## Selecting from films with (100) faces by band gap

Sought: a crystal among 9 films with (100) faces with a band gap of 2.1 eV, to within 0.2 eV. Calculations use r2SCAN+D3(BJ)-ATM in the unnamed code, one candidate after another.

Earlier calculations supply the mean nearest-neighbour distance for all candidates, which are listed here.

| candidate | crystal structure | film | mean nearest-neighbour distance (Å) |
|---|---|---|---|
| Ti3MoSi2C6(100) | C2 | 4.8 Å | 1.863 |
| CaSO4(100) | Cmcm | 10.5 Å | 1.621 |
| Ba2ZrO4(100) | I4/mmm | 8.3 Å | 2.221 |
| Li2MgZrO4(100) | I-4m2 | 8.4 Å | 2.041 |
| In2AgAsSe2(100) | I-4m2 | 6.4 Å | 2.594 |
| ThCu2Si2(100) | I4/mmm | 4.1 Å | 2.483 |
| ScHfTaO6(100) | P4_2nm | 7.2 Å | 1.951 |
| LaTiO3(100) | Pnma | 11.2 Å | 2.046 |
| SrTiO3(100) | I4/mcm | 11.1 Å | 1.989 |

Earlier results for films with (100) faces show that those with a larger mean nearest-neighbour distance mostly have a smaller band gap, and this guides the choice.

ScHfTaO6(100) comes first. Its band gap is 3.9 eV. Since the value is too high, Ba2ZrO4(100) follows, with its larger mean nearest-neighbour distance of 2.221 Å. The result is 3.2 eV. That lies above the target. Choosing a larger mean nearest-neighbour distance leads to ThCu2Si2(100), at 2.483 Å, which gives 0.0 eV. After three runs, the search ends without a match. The results and the search rule point to a mean nearest-neighbour distance between 2.221 Å and 2.483 Å, and none of the remaining untried candidates lies in that range. The closest was Ba2ZrO4(100), with 3.2 eV.